# Selecting from films that contain titanium by target work function

Calculations with PBEsol in VASP are run on one candidate at a time to find which of 15 films that contain titanium has a work function of 4.0 eV, within 0.1 eV.

Earlier calculations give the following mean nearest-neighbour distance for each candidate.

| candidate | crystal structure | film | mean nearest-neighbour distance (Å) |
|---|---|---|---|
| HfTiN2(110) | P4/mmm | 4.4 Å | 2.1025 |
| Ti2Mo2CN3(100) | Imm2 | 7.2 Å | 2.0492 |
| Ti2AlC(11-20) | P6_3/mmc | 7.6 Å | 2.2076 |
| TiSe(001) | Pnma | 9.3 Å | 2.4949 |
| TiAl2(100) | Cmmm | 3.9 Å | 2.7531 |
| TiNiSi2(001) | – | 10 Å, Ti at the surface | 2.3515 |
| Ti3CN2(001) | I4/mmm | 19.1 Å | 2.0879 |
| ZrTiN2(11-20) | R-3m | 6.2 Å | 2.0380 |
| LiTiO2(001) | – | 8 Å, Ti at the surface | 1.9998 |
| TiNiGe2(100) | Pmn2_1 | 7.7 Å | 2.4508 |
| Ti2O(11-20) | CdI2 type | 5.9 Å | 2.0002 |
| TiSb2(101) | I4/mcm | 10.8 Å | 2.7919 |
| TiWN(11-20) | P3m1 | 6.0 Å | 2.0057 |
| TiNiSi(010) | Pnma | 5.4 Å | 2.3427 |
| TiW2(100) | Fmmm | 4.7 Å | 2.5492 |

In films that contain titanium, as earlier results show, a larger work function mostly accompanies a larger mean nearest-neighbour distance. The search uses this as a guide.

A first calculation, for TiSb2(101), gives 4.3 eV. That is too high. The next candidate has a smaller mean nearest-neighbour distance: TiAl2(100) (2.7531 Å), which gives 4.2 eV. The last result is too high, so a crystal with a smaller mean nearest-neighbour distance comes next: TiSe(001), at 2.4949 Å. It gives 4.0 eV. This crystal is the one sought, and the search ends.